The objective was a formation energy of −0.747 eV/atom, within 0.020 eV/atom, from one of 8 crystals that contain tungsten. Candidates were calculated one after another in VASP with rev-vdW-DF2. Previously calculated mean nearest-neighbour distances of the candidates are listed below.

```
candidate  structure  mean nearest-neighbour distance (Å)
V2WMoO8        P-6m2                                 2.00
WTeSe           Pnma                                 2.61
ReWTe2Se2       P3m1                                 2.60
Nb3WTe7S          Pm                                 2.73
WMoSe3S       P2_1/m                                 2.48
TaWSe4         P-6m2                                 2.58
TiWMo2Te8         Cm                                 2.74
WGeSe4          P2/m                                 2.55
```

The choice was guided by earlier results for crystals that contain tungsten, among which a larger mean nearest-neighbour distance mostly went with a higher formation energy.

1. Run one was done for WGeSe4 and gave −0.236 eV/atom.
2. To bring the value down, a smaller mean nearest-neighbour distance was needed. WMoSe3S, at 2.48 Å, was calculated and returned −0.710 eV/atom.
3. With the result too high, the search moved to a smaller mean nearest-neighbour distance: V2WMoO8 (2.00 Å), which gave −2.166 eV/atom.

The search ended without a match. Based on the results so far and the rule that guided the search, the wanted crystal was expected to have a mean nearest-neighbour distance between 2.00 Å and 2.48 Å, but none of the untried candidates fell in that range. The closest result was that of WMoSe3S, at −0.710 eV/atom.